Target: electron affinity of 4.66 eV, within 0.10 eV, among 15 films that contain oxygen. Method PBE, program VASP, one candidate per run. Prior to these calculations, all structures had been relaxed with PBEsol.

Values of band gap for the candidates are known from earlier calculations and are given in the following table.

```
candidate        crystal structure                    film  band gap (eV)
GeO2(100)                        –  11 Å, O at the surface           2.16
Sc2TeSeO(11-20)                R3m                   3.7 Å           1.44
MgTiO3(11-20)                  R-3                  10.1 Å           2.95
TiSiO4(001)                   P2_1                   4.8 Å           0.92
HfTiO4(100)                  I-4m2                   5.8 Å           2.59
Al2Ge2O7(001)                 C2/c                  13.7 Å           3.44
SiO2(001)                 P4_12_12                   5.2 Å           3.27
Ga2O3(100)                    C2/m                  17.9 Å           2.25
SnO2(001)                     Pbcn                  10.5 Å           0.65
ZrHfO4(001)                 P2_1/c                   5.4 Å           3.58
GaInO3(100)                   C2/m                   6.3 Å           2.03
NaNbO3(11-20)                  R3c                   8.2 Å           2.82
ScInO3(11-20)                  R3c                  10.8 Å           2.17
TaNbO5(010)                     Cm                   5.8 Å           2.42
Al2SiGeO7(010)                  Cm                   3.9 Å           1.17
```

Previous results show that, for films that contain oxygen, the band gaps and electron affinities mostly move in opposite directions: a larger band gap goes with a smaller electron affinity. The choice was made accordingly.

1. First run, HfTiO4(100): electron affinity 4.02 eV.
2. To raise the value, GaInO3(100) is calculated (band gap 2.03 eV, smaller): 4.72 eV.

This matches the target within the tolerance, and the search ends with this crystal.